## Finding a crystal with the wanted bulk modulus among crystals that contain vanadium

Using PET-MAD-S 1.6 in UPET, we go through 10 crystals that contain vanadium one at a time, looking for a bulk modulus of 253 GPa within 5 GPa. Here is the formation energy for each candidate, taken from earlier calculations.

| candidate | structure | formation energy (eV/atom) |
|---|---|---|
| HfTiTaVSi8 | Cm | -0.416 |
| Ti4V3MoN4 | Pmm2 | -1.176 |
| TaVN | P3m1 | -0.942 |
| VW2Si3Ge3 | Cm | -0.119 |
| ZrTaV4 | F-43m | -0.014 |
| Nb2VCN2 | I4/mmm | -1.011 |
| ScHfV2W2 | Imm2 | -0.017 |
| Ta2VCN2 | Amm2 | -0.980 |
| TiTaVSi6 | P2 | -0.475 |
| NbV5Sn2 | P-4m2 | -0.098 |

For crystals that contain vanadium, earlier results suggest a simple rule: a higher formation energy mostly means a lower bulk modulus. We follow it here.

First up is ZrTaV4, with a bulk modulus of 132 GPa.

Too low, so we move to a lower formation energy and try Nb2VCN2 (-1.011 eV/atom), which gives 254 GPa.

This is the crystal we were looking for, found after two runs.